For SrAu5 (P6/mmm), which strain along [0001] under uniaxial stress gives a uniaxial stress of 1.817 GPa? Within 0.200 GPa is close enough. Calculations with PBE in the unnamed code will tell. We can only run the calculations at -1.5, -0.75, +0.75 and +1.5 %.

At −0.75 %, the starting point, the value is −0.727 GPa. The result so far is too low. Physics gives a guide here: more stretching needs more tensile stress. Following it, we choose +1.5 % and obtain 1.708 GPa. The target is met, so the search finishes.